We calculate the band gap of 10 crystals of space group P3m1 that contain sulfur one after another, with r2SCAN0 in VASP 6.6.1, until one lands within 0.1 eV of 1.7 eV. The crystal structures come from an earlier relaxation with PBE.

Already known for each candidate is the mean atomic mass, listed here:

```
candidate   mean atomic mass (u)
RbLiSO                        35
Cd8Te3Se4S                   102
MgZn2S3                       42
Hg6SeS5                      120
Zn6SeS5                       53
Cd3TeSeS                      96
Zn3CdSe2S2                    66
NaLiSO                        19
Pb8Te3Se4S                   149
CsLiSO                        47
```

Earlier results on crystals of space group P3m1 that contain sulfur guide the selection. Where the mean atomic mass is higher, the band gap is mostly smaller.

1. The first candidate is Zn3CdSe2S2, with a band gap of 2.8 eV.
2. That is too high, so the next candidate has a higher mean atomic mass: Cd8Te3Se4S, at 102 u. It gives 1.7 eV.

That is within the tolerance, so this crystal is the one sought. The search stops here.